# Finding the share of B replaced by Al that sets the lattice parameter c of Mg3B2S6 (Pnnm)

The aim is to find the share of B replaced by Al at which Mg3B2S6 (Pnnm) has a lattice parameter c of 10.563 Å within 0.030 Å, using PET-MAD-S 1.6 calculations in UPET. Runs are available only at 0, 25, 50, 75 and 100 %.

The first run, at 100 %, gives 11.122 Å. The starting run, at the edge of the range, returned a value above the target. This leaves settings on a single side. The run with 50 % follows and yields 10.878 Å. Moving on in the same direction to 25 % gives 10.753 Å. The step helped but did not suffice. At 0 %, further along, the result is 10.553 Å. This is within the tolerance, and the search ends.

The runs described above are summarized below in chronological order.

<table>
<tr><th>share replaced (%)</th><th>c (Å)</th></tr>
<tr><td>100</td><td>11.122</td></tr>
<tr><td>50</td><td>10.878</td></tr>
<tr><td>25</td><td>10.753</td></tr>
<tr><td>0</td><td>10.553</td></tr>
</table>